We searched for the shear strain between [001] and [110] that brought the band gap of SrTiO3 (cubic perovskite) to 2.26 eV, within 0.01 eV, using r2SCAN calculations in VASP. Calculations were possible only at 0, +1.5, +3 and +4.5 %, so the search was restricted to these settings.

The search began with a run at +1.5 % and a result of 2.22 eV. This came out too low, but one run alone did not show the direction, so a second run followed at 0 %, giving 2.26 eV. This was within the tolerance, and the search ended there.